Here, 8 crystals of space group P6_3/mmc that contain silicon are candidates for a Debye temperature of 589.8 K, with a tolerance of 10.0 K. Their Debye temperatures are calculated singly with PET-OMat-S, run in UPET 0.3.1, until one fits. The table below lists the candidates together with their volume per atom, as obtained in earlier calculations.

| candidate | volume per atom (Å³) |
|---|---|
| Ti4SiN3 | 11.001 |
| Na9Si4 | 24.330 |
| LaZn3SiPb | 21.821 |
| Li9Si4 | 14.880 |
| Hf3Ta2Si | 20.130 |
| MnAl2Si | 13.806 |
| CrCoSi | 11.377 |
| LaZnSi | 22.602 |

Previous results for crystals of space group P6_3/mmc that contain silicon reveal that the volume per atom and the Debye temperature tend to move in opposite directions, those with a larger volume per atom mostly having a lower Debye temperature. This helps to narrow the search. Calculated first, Ti4SiN3 has a Debye temperature of 756.2 K. Since the value is too high, the next candidate should have a larger volume per atom. Li9Si4, with 14.880 Å³, gives 593.1 K. This is the crystal the search was meant to find, and it took two runs to reach it.